# Screening of films with (0001) faces that contain lead for a target density of states near the Fermi level

Among 8 films with (0001) faces that contain lead, a crystal with a density of states near the Fermi level of 0.851 states/eV per atom within 0.020 states/eV per atom is sought. The candidates are calculated one after another with PBEsol in Quantum ESPRESSO.

Earlier calculations provide the mean nearest-neighbour distance for each candidate, as summarized below.

```
candidate        crystal structure                     film  mean nearest-neighbour distance (Å)
Ba5Pb9Sb6(0001)                  –  14 Å, Sb at the surface                                 3.30
SnPb(0001)                       –  12 Å, Sn at the surface                                 3.32
WPb2(0001)                  P6_222                   10.1 Å                                 2.83
Ti3Pb(0001)               P6_3/mmc                    9.5 Å                                 2.78
BaPb3(0001)                   R-3m                   22.6 Å                                 3.36
Pb(0001)                       hcp                   17.5 Å                                 3.41
CdPb(0001)                       –  12 Å, Cd at the surface                                 3.34
GePb(0001)                       –  12 Å, Ge at the surface                                 3.05
```

Earlier results for films with (0001) faces that contain lead show that those with a larger mean nearest-neighbour distance mostly have a lower density of states near the Fermi level. This trend was used to guide the choice of candidates.

For GePb(0001), the first crystal calculated, the density of states near the Fermi level comes out as 0.468 states/eV per atom. This result is too low, so a crystal with a smaller mean nearest-neighbour distance is taken next: Ti3Pb(0001), with a mean nearest-neighbour distance of 2.78 Å. It gives 1.539 states/eV per atom. To lower the result, a crystal with a larger mean nearest-neighbour distance is selected: WPb2(0001) (2.83 Å). Its calculation yields 0.850 states/eV per atom. This crystal is therefore the one that was sought, and the search was concluded after three runs.